Setting the mean nearest-neighbour distance of SiO2 (P3_121) by varying the share of Si replaced by Ti

The aim is a mean nearest-neighbour distance of 1.6461 Å for SiO2 (P3_121), within 0.0090 Å. The share of Si replaced by Ti required is searched for with PET-OMAD-S in UPET. No settings other than 0, 33.3, 66.7 and 100 % were considered in the runs.

A first run at 66.7 % gives 1.7057 Å. As the result is too high and its dependence on the setting is not yet known, 100 % is tried as a second point. It yields 1.8049 Å. A linear estimate from the last two runs places the target at about 47 %, so the nearest available setting, 33.3 %, is used. It gives 1.6459 Å. The target of 1.6461 Å is met within the tolerance, and the search is stopped.